Dependence of the mean nearest-neighbour distance of Al3P2N (P3m1) on biaxial strain in the (0001) plane

The aim is to find the biaxial strain in the (0001) plane at which Al3P2N (P3m1) has a mean nearest-neighbour distance of 2.1316 Å within 0.0020 Å, using PBE calculations in VASP. Runs are available only at -3, -1.5, 0, +1.5 and +3 %.

A first calculation at -3 % yields 2.1204 Å.

The current value is too low, and stretching a crystal usually moves its atoms apart. This points to -1.5 % as the next setting. It gives 2.1319 Å.

The search is complete after two runs, since this value is within the tolerance.

Between the runs, the interpolated setting for exactly 2.1316 Å is about -1.54 %.